This brief records a search for the pressure that brings the maximum zone-centre phonon frequency without LO shift of NbN (WC type) to 551 cm⁻¹, to within 3 cm⁻¹, using PET-OMat-S as implemented in UPET 0.3.1. The admissible settings are limited to 0, 4, 8 and 12 GPa.

The run at 0 GPa returns 530 cm⁻¹.

An extreme setting was used for the first run, and the resulting value fell short of the target. The remaining settings all lie on one side of it. Of these, 4 GPa came next and gave 545 cm⁻¹.

The direction was correct, though the step was too small. At 8 GPa, further on, the value is 560 cm⁻¹.

The search ends without a suitable setting. Settings 4 GPa and 8 GPa are adjacent and bracket the target of 551 cm⁻¹, but both results fall outside the tolerance. Of the two, 4 GPa comes closest, at 545 cm⁻¹. A straight line between them would meet the target near 5.6 GPa.